Picking one of the indium-doped crystals that contain sulfur by its maximum gap near the Fermi level

This section searches 14 indium-doped crystals that contain sulfur for one with a maximum gap near the Fermi level of 1.47 eV. A deviation of 0.05 eV is allowed. Each candidate is calculated separately with r2SCAN+rVV10 in the unnamed plane-wave code.

Earlier calculations provide the change in volume per atom of all candidates. These values are listed below.

```
candidate,crystal structure,defect,change in volume (%)
Hf2SnSe3S3,P3m1,"In-doped, cell of 36 atoms",-1.002
PtS2,CdI2 type,"In-doped, cell of 27 atoms",-0.070
Cu2SiS3,Cc,"In-doped, cell of 36 atoms",2.412
Zn2Cd2SeS3,R3m,"In-doped, cell of 32 atoms",1.122
AgGaS2,I-42d,"In-doped, cell of 32 atoms",1.679
AlGa7Se5S3,P3m1,"In-doped, cell of 48 atoms",0.835
GeSnSeS,Pm,"In-doped, cell of 32 atoms",0.273
CdSn5S6,Pm,"In-doped, cell of 24 atoms",-1.506
PdS,P4_2/m,"In-doped, cell of 32 atoms",2.218
Pb3TeSeS,P3m1,"In-doped, cell of 24 atoms",-1.104
Ga2S3,P6_1,"In-doped, cell of 30 atoms",1.925
CuSbS2,Pnma,"In-doped, cell of 32 atoms",-0.542
Cu2ZnSnS4,Pmn2_1,"In-doped, cell of 32 atoms",-0.024
AlAgHg2S4,I-42m,"In-doped, cell of 32 atoms",0.940
```

We use a trend to guide the search. For indium-doped crystals that contain sulfur, earlier results link a larger change in volume per atom to a larger maximum gap near the Fermi level in most cases.

I started with In-doped Cu2ZnSnS4. The calculation gives 0.70 eV. Since the value is too low, the search moves to a larger change in volume per atom. The next candidate is In-doped Ga2S3, with 1.925 %. It gives 2.18 eV. Following a linear estimate, the target should lie at a change in volume per atom of about 0.990 %. No remaining crystal is closer to this than In-doped AlAgHg2S4, at 0.940 %. Its result is 0.85 eV. A straight line through the last two results puts the target at a change in volume per atom of about 1.399 %. Of the remaining candidates, In-doped Zn2Cd2SeS3 comes nearest, with 1.122 %. It gives 1.30 eV. This result is too low. So the next candidate should have a larger change in volume per atom. I chose In-doped AgGaS2, with a change in volume per atom of 1.679 %. It gives 1.45 eV. The target of 1.47 eV is met within the tolerance. The search over crystals took five runs.